**Screening crystals of space group P4/mmm for a target value of formation energy**

The question here is which of 14 crystals of space group P4/mmm has a formation energy of -2.498 eV/atom, within 0.100 eV/atom. The formation energy is calculated with SevenNet-0 in SevenNet 0.13.0, for one candidate at a time. Earlier calculations provide the mean nearest-neighbour distance for every candidate, as collected below.

```
candidate   mean nearest-neighbour distance (Å)
GaH2F                                    1.7693
LuTiAl2O6                                1.9672
ZrTiSn2O6                                2.1580
Sc2InBN4                                 1.8605
SbHF2                                    2.1694
Al4Ni3Pt                                 2.5273
Ba2InAgO4                                2.2729
Ba2TaAsO6                                2.1945
BaSc2HfO6                                2.1510
TaNbW2                                   2.8098
Zr2TeN                                   2.6721
Ca2LuTaO6                                2.1548
Ga2FePt                                  2.5863
NiCu4Ag2Pt                               2.6114
```

In earlier results for crystals of space group P4/mmm, the mean nearest-neighbour distance and the formation energy have mostly risen together, so that a larger mean nearest-neighbour distance points to a higher formation energy. This serves as a guide for the search. For the first candidate, NiCu4Ag2Pt, the formation energy is found to be 0.060 eV/atom. As the last result is too high, we move to LuTiAl2O6, whose mean nearest-neighbour distance is smaller at 1.9672 Å, and obtain -2.740 eV/atom. This is too low, so a crystal with a larger mean nearest-neighbour distance comes next: BaSc2HfO6, whose mean nearest-neighbour distance is 2.1510 Å. It gives -2.908 eV/atom. The result for BaSc2HfO6 has moved away from the target, against the rule of thumb, so the mean nearest-neighbour distance cannot be all that counts. The search nevertheless goes on. Since the result falls short of the target, we turn to a larger mean nearest-neighbour distance and take Ba2InAgO4, with 2.2729 Å, which gives -1.858 eV/atom. Joining the last two results by a straight line suggests a mean nearest-neighbour distance of about 2.1986 Å for the target. Among the crystals not yet calculated, Ba2TaAsO6, with 2.1945 Å, lies nearest, and its result is -2.480 eV/atom. That agrees with -2.498 eV/atom within the tolerance, so this crystal is the one we were looking for.